The 13 candidates are films that contain bismuth, and the aim is an ionisation energy of 5.007 eV within 0.090 eV. Calculations use PBEsol in GPAW 26.7.0, one candidate per run. Known band gap of the candidates, from previous calculations:

\begin{tabular}{lrrr}
\hline
candidate & crystal structure & film & band gap (eV) \\
\hline
NbVBi2O8(100) & I-4m2 & 11.1 Å & 2.46 \\
Y2Ni2BiSb(11-20) & R3m & 4.5 Å & 0.33 \\
BiS2(001) & C2/m & 4.4 Å & 1.41 \\
AgBiO2(010) & C2/m & 7.1 Å & 1.73 \\
GaInBi2(11-20) & P3m1 & 4.6 Å & 1.09 \\
Ge2BiSbTe5(010) & Cm & 6.0 Å & 0.63 \\
Tl2BiSbSe4(010) & C2/m & 4.2 Å & 1.54 \\
Bi3SbTe4Se2(010) & Cm & 6.4 Å & 0.34 \\
KMg3In2Bi3(100) & – & 7 Å, In at the surface & 0.17 \\
CsNa2Bi(110) & Heusler & 11.5 Å & 0.16 \\
SrMg2Bi2(11-20) & P-3m1 & 4.8 Å & 1.29 \\
BaSrBiCl(110) & P4/mmm & 6.6 Å & 0.61 \\
Bi4PClO4(010) & C2/m & 7.7 Å & 1.01 \\
\hline
\end{tabular}

Earlier results for films that contain bismuth show that those with a larger band gap mostly have a higher ionisation energy. This was used to guide the choice. For BaSrBiCl(110), taken first, the ionisation energy is 3.341 eV. The result is too low, so a crystal with a larger band gap is taken next: Tl2BiSbSe4(010), with 1.54 eV. It gives 4.879 eV. A linear estimate from the last two results places the target near a band gap of 1.62 eV. The closest remaining candidate, AgBiO2(010) at 1.73 eV, gives 4.946 eV. The crystal sought has been found.